Among 13 crystals that contain niobium, we look for a bulk modulus of 141.8 GPa, allowing a tolerance of 5.0 GPa. The bulk modulus is computed with PET-OMAD-S in UPET 0.3.1, one candidate at a time. The table below lists the formation energy of the candidates, as obtained in earlier calculations.

| candidate | formation energy (eV/atom) |
|---|---|
| TiNbAl12W2 (Pmmm) | −0.28 |
| Ta3Nb3GaPt (R-3) | −0.32 |
| Ta3NbP4 (C2) | −1.05 |
| Ti3Nb3Si4 (Amm2) | −0.82 |
| Zr5Nb2N7 (C2/m) | −1.74 |
| TaNb3BiAsP2 (Pm) | −0.57 |
| TaNbW2Si8 (Cmmm) | −0.48 |
| Ti2TaNbMo2Si12 (C2) | −0.62 |
| TaNb2WGe4 (R3m) | 0.11 |
| TaNbN2 (Pmc2_1) | −0.91 |
| ZrNbSiGe (Pmm2) | −0.50 |
| Nb2W3 (Fmmm) | −0.01 |
| Ta3NbC4 (I4/mmm) | −0.68 |

For crystals that contain niobium, earlier results indicate that the bulk modulus is mostly lower when the formation energy is higher. The search makes use of this. The first candidate is Nb2W3, with a bulk modulus of 223.9 GPa. Since the result is too high, the next candidate should have a higher formation energy. We choose TaNb2WGe4, with 0.11 eV/atom, and obtain 144.6 GPa. The search thus ends with this crystal, which meets the target within the tolerance.